Among 9 crystals that contain germanium, a crystal is sought whose density is 4.25 g/cm³, to within 0.10 g/cm³. For this purpose the density is calculated candidate by candidate with PBE using VASP 6.6.1. The candidates are listed below together with their mean atomic mass, which is already known.

```
candidate	mean atomic mass (u)
MoGe (P6/mmm)	84.29
GeSnTe3 (R-3)	114.83
Si7Ge (Cm)	33.65
TiMoGe4 (F222)	72.39
Ge3Cl (P6_3/mmc)	63.33
BaGe3F2 (R-3m)	65.54
NiGe (Fd-3m)	65.66
Ge5S (I4/mmm)	65.87
TiTa3Ge8 (C222)	97.65
```

In earlier results for crystals that contain germanium, the density mostly rises with the mean atomic mass, a higher mean atomic mass going with a higher density. This trend guides the selection.

The calculation is first performed for Ge5S, yielding a density of 5.07 g/cm³. To lower the result, a crystal with a lower mean atomic mass is required, and Ge3Cl, with 63.33 u, is selected. It gives 4.29 g/cm³. The search is concluded with Ge3Cl, whose value of 4.29 g/cm³ satisfies the target of 4.25 g/cm³.